The aim is to find the strain along [100] under uniaxial stress at which BeO (P4_2/mnm) attains a minimum direct gap of 8.217 eV (tolerance 0.010 eV). Calculations with r2SCAN+D3(BJ) in the unnamed plane-wave code are used to answer this. Results can be obtained at 0, +1.5, +3 and +4.5 %. Intermediate or additional settings are not available.

The first run, at +3 %, gives 8.072 eV. Since the value is too low and the direction is not yet known, 0 % is tried next. The result is 8.215 eV. The value is sufficiently close to the target of 8.217 eV, and the search is complete after two runs.